The aim is to find, among 10 crystals of space group P31m that contain nitrogen, one whose band gap equals 1.602 eV within 0.100 eV. Candidates are calculated one at a time with r2SCAN, using the unnamed code.

The candidates and their known mean atomic mass are as follows.

| candidate | mean atomic mass (u) |
|---|---|
| Ga6PN5 | 43 |
| Al6PN5 | 22 |
| B6PN5 | 14 |
| Ga6As3P2N | 60 |
| Ga2InB3P3N3 | 35 |
| In6AsN5 | 69 |
| Al3GaIn2N6 | 39 |
| Sc3Al3In5BN12 | 40 |
| Sc3Al3Ga5BN12 | 31 |
| AlGa3In2N6 | 46 |

Among crystals of space group P31m that contain nitrogen, a higher mean atomic mass mostly goes with a smaller band gap, according to earlier results. The search uses this trend.

We start with Ga6As3P2N, which gives 0.224 eV.

Being below the target, the result calls for a lower mean atomic mass. The next candidate, Ga6PN5 at 43 u, gives 1.768 eV.

Drawing a straight line through the last two points gives a mean atomic mass of about 45 u for the target. AlGa3In2N6, with 46 u, is the nearest of those left and gives 1.658 eV.

This crystal meets the target, and no further candidates are examined.